## SnO2 (rutile): finding the strain along [110] under uniaxial stress that gives the wanted mean nearest-neighbour distance

We look for the strain along [110] under uniaxial stress at which the mean nearest-neighbour distance of SnO2 (rutile) reaches 2.0554 Å, within 0.0020 Å, and answer this with r2SCAN calculations in the unnamed code. At present the workflow accepts just the settings -0.8, 0, +0.8 and +1.6 %.

At 0 %, the first calculation yields 2.0592 Å. The last run leaves the value too high. It is known that stretching a crystal usually moves its atoms apart. Accordingly, the next run takes -0.8 %, giving 2.0503 Å. Between -0.8 % and 0 %, which sit next to each other among the available settings, the result crosses 2.0554 Å without either run landing within the tolerance. The search reports 0 % as the closest, at 2.0592 Å. Linear interpolation gives about -0.34 %.